Finding a given maximum zone-centre phonon frequency without LO shift among crystals of space group Cm

Calculations with PET-MAD-S 1.6 in UPET 0.3.1 are used, one candidate at a time, to find which of 14 crystals of space group Cm reaches a maximum zone-centre phonon frequency without LO shift of 999 cm⁻¹, allowing 20 cm⁻¹.

Already known for all of them, the mean atomic mass is shown in the following table.

| candidate | mean atomic mass (u) |
|---|---|
| TaNb3As2N2 | 80 |
| Sn4TeSe2S5 | 77 |
| Al6As5P | 47 |
| Si7Pb9 | 129 |
| Ge3Sn5C2 | 84 |
| ScGa2In3N6 | 51 |
| Al2GaSb2As | 74 |
| Mg2Cd3Te4S | 93 |
| Al2GaIn2As5 | 73 |
| ZrSiC2 | 36 |
| Ge2Bi2Se5 | 106 |
| GaIn5Sb3As3 | 103 |
| Al2Ga3InP6 | 47 |
| Si4Ge5Sn2C | 60 |

For crystals of space group Cm, earlier calculations indicate that where the mean atomic mass is higher, the maximum zone-centre phonon frequency without LO shift is mostly lower. This trend steers the search.

Starting with Mg2Cd3Te4S, the calculation gives 287 cm⁻¹. The value is too low, which points to a lower mean atomic mass. The next choice, ZrSiC2 at 36 u, yields 995 cm⁻¹. This meets the target of 999 cm⁻¹ within the tolerance, so this crystal is the match, after two runs.